**Setting the band gap of WMoTe4 (single layer) by varying the biaxial strain in its plane**

Calculations with PBE in GPAW 26.7.0 are used to find the biaxial strain in its plane at which the band gap of WMoTe4 (single layer) equals 0.946 eV within 0.010 eV. Only the settings -1.6, -0.8, 0, +0.8 and +1.6 % are available for calculation, and no values in between can be run.

A first run at 0 % yields 1.072 eV. The value is too high. One run gives no direction, so the next run is at +0.8 %, giving 1.008 eV.

A straight line through the last two runs reaches the target at about +1.58 %. The nearest available setting, +1.6 %, gives 0.950 eV. This is within the tolerance. The search is complete after three runs.